Using the unnamed code and HSEsol, we search for the biaxial strain in the (001) plane at which CaCoNiGe2 (I-4m2) reaches a maximum atomic spin moment of 1.526 μB within 0.004 μB. The crystal structures used here had previously been relaxed with PBEsol. Calculations are available only at the following settings: -3, -2, -1 and 0 %.

To start, we try -2 %, which gives 1.495 μB. One run cannot show whether to increase or decrease the setting, and the value is too low. At 0 % we obtain 1.560 μB. A straight line through the last two runs reaches the target at about -1.0 %. The nearest available setting is -1 %, which gives 1.526 μB. We have reached the target of 1.526 μB within the tolerance, so we stop.